Which of 14 crystals that contain titanium has a Debye temperature of 229.8 K, within 10.0 K? The Debye temperature is calculated with SevenNet-0 in SevenNet 0.13.0, one candidate at a time.

Values of mean nearest-neighbour distance for all candidates are available from previous calculations:

| candidate | structure | mean nearest-neighbour distance (Å) |
|---|---|---|
| TiTaCo6 | P4/mmm | 2.5381 |
| TiRu2GeO8 | Immm | 1.9430 |
| Ti2MoGe2 | P4/mbm | 2.5725 |
| BaTiSO2 | Pm | 2.1582 |
| TiGa3N4 | Pm-3m | 2.1399 |
| TiV2CrO8 | C2/m | 1.7933 |
| Mg2TiSiO6 | R-3 | 1.8764 |
| TiTa2Al9 | C2/m | 2.7035 |
| TiAl3 | Cu3Au type | 2.8138 |
| CaTi2PbO6 | Pmm2 | 1.9731 |
| HfTiW2Si4 | Pmm2 | 2.5926 |
| TiSiP2O | Cc | 1.9358 |
| Ti2MnSnO6 | R3 | 1.9769 |
| Zr2Ti2CrN5 | Immm | 2.1747 |

In earlier results for crystals that contain titanium, the Debye temperature is mostly lower when the mean nearest-neighbour distance is larger. This relation is used to select the next candidate.

First, TiRu2GeO8 is calculated. Its Debye temperature is 520.4 K.

Too high. Moving to a larger mean nearest-neighbour distance, the next candidate is HfTiW2Si4 (2.5926 Å), with a result of 302.8 K.

A linear estimate based on the last two results points to a mean nearest-neighbour distance of about 2.8105 Å, and TiAl3, the nearest remaining candidate at 2.8138 Å, yields 232.3 K.

The target of 229.8 K is met by TiAl3, at 232.3 K. The search took three runs.